The question is what biaxial strain in its plane brings the band gap of Sc2PICl2 (single layer) to 1.184 eV, give or take 0.030 eV. It is settled by PBEsol calculations in CP2K 2026.2. The choice is restricted to -3, -1.5, 0, +1.5 and +3 %.

First run at 0 %: the result is 0.910 eV.

That is too low, and one run does not show which way to go. A second run at -1.5 % gives 0.747 eV.

A straight line through the last two runs reaches the target at about +2.5 %. The nearest available setting, +3 %, gives 1.202 eV.

This lies close enough to the target of 1.184 eV, and the search stops after three runs.